## A target density of states near the Fermi level among films that contain cobalt

We search among 14 films that contain cobalt for one with a density of states near the Fermi level of 0.96 states/eV per atom within 0.02 states/eV per atom, computing one candidate at a time with PBE in VASP.

The following table gives the mean nearest-neighbour distance of the candidates, as obtained in earlier calculations.

| candidate | crystal structure | film | mean nearest-neighbour distance (Å) |
|---|---|---|---|
| CoNi3B2(110) | Fmm2 | 7.3 Å | 2.0310 |
| CoCu(100) | C2/m | 14.4 Å | 2.4216 |
| Co3Ag(100) | I4/mmm | 3.7 Å | 2.4547 |
| AlCoCu(11-20) | P3m1 | 4.0 Å | 2.4226 |
| Fe2CoNi(110) | Pmmm | 4.1 Å | 2.3577 |
| CoNiCuSn(010) | P2_1/m | 4.3 Å | 2.4831 |
| VAlCoCu(110) | P4mm | 5.9 Å | 2.3997 |
| TiCoMo2Si2(110) | – | 8 Å, Ti at the surface | 2.3828 |
| CoNiAs2(11-20) | P-3m1 | 7.2 Å | 2.3246 |
| Fe2Co(001) | Fmmm | 18.1 Å | 2.4372 |
| CoAuAs2S2(100) | P2_1 | 11.8 Å | 2.3412 |
| TiCoSi(100) | Pnma | 12.2 Å | 2.3522 |
| FeCo2Pt3(010) | C2/m | 3.8 Å | 2.5092 |
| CoNi2Si6(100) | Immm | 5.7 Å | 2.3178 |

Earlier results indicate that, among films that contain cobalt, the density of states near the Fermi level is mostly higher when the mean nearest-neighbour distance is larger. We let this guide the search.

We start with Fe2CoNi(110). The calculation gives 1.06 states/eV per atom. Since the result is too high, we go to a smaller mean nearest-neighbour distance: CoNi2Si6(100), at 2.3178 Å, gives 0.54 states/eV per atom. A straight line through the two latest results points to a mean nearest-neighbour distance near 2.3500 Å. Of the candidates left, TiCoSi(100) (2.3522 Å) fits best. It gives 0.95 states/eV per atom. The result lies within the tolerance. We take this crystal as the answer and end the search.